For Sc2AlGa (Cmmm), the share of Sc replaced by Hf is sought at which a volume per atom of 18.99 Å³ is obtained, with a tolerance of 0.02 Å³. All runs were carried out with PBE in GPAW. Runs are possible at 0, 25, 50, 75 and 100 % only, and no other settings were considered.

The first calculation, at 100 %, gives 18.74 Å³. A value that was too low was obtained at the extreme setting used first, so that only one side of the range was left to be searched. The calculation with 75 % gave 18.79 Å³. The previous step went in the right direction but not far enough. The next calculation is therefore performed further on, at 50 %, and gives 18.87 Å³.

Since the last step was in the right direction but insufficient, the setting is moved on to 25 %, giving 19.00 Å³. The target value, 18.99 Å³, is thus reached within the tolerance, and the search was stopped. The setting that would give exactly 18.99 Å³ is estimated by interpolation to be about 26.9 %.